# Finding the pressure that gives Ti2SiPbO8 (P3m1) a chosen lattice parameter c

For Ti2SiPbO8 (P3m1), we searched for the pressure at which the lattice parameter c equals 9.5897 Å to within 0.0050 Å, using PBEsol as implemented in the unnamed code. Runs could be performed only at 0, 1, 2, 3 and 4 GPa.

We started at 0 GPa, which gives 9.6834 Å. Our value is too high. We know that pressure usually shortens the lattice parameters, so the next setting to try is 2 GPa, and it yields 9.6307 Å.

The linear estimate based on the last two runs is about 3.6 GPa. At 4 GPa, the nearest setting available, the result is 9.5929 Å. That result lies within the tolerance, so the search stops after three runs.

Each run mentioned in the text appears in the table below, arranged in the order of calculation.

```json
[
  {"pressure (GPa)": 0, "c (Å)": 9.6834},
  {"pressure (GPa)": 2, "c (Å)": 9.6307},
  {"pressure (GPa)": 4, "c (Å)": 9.5929}
]
```